For Si5Ge3 (Cm), the strain along [100] under uniaxial stress was sought at which the calculated mean nearest-neighbour distance equals 2.376 Å within 0.001 Å. All runs used Tersoff in LAMMPS 22 Jul 2025. At 0, +1, +2 and +3 %, and at no other setting, runs could be performed.

At +3 %, the initial value is 2.379 Å. So far the result is too high, and stretching a crystal usually moves its atoms apart. The search therefore moves to +2 %, where the value is 2.376 Å. The result meets the target of 2.376 Å within the tolerance, which ends the search.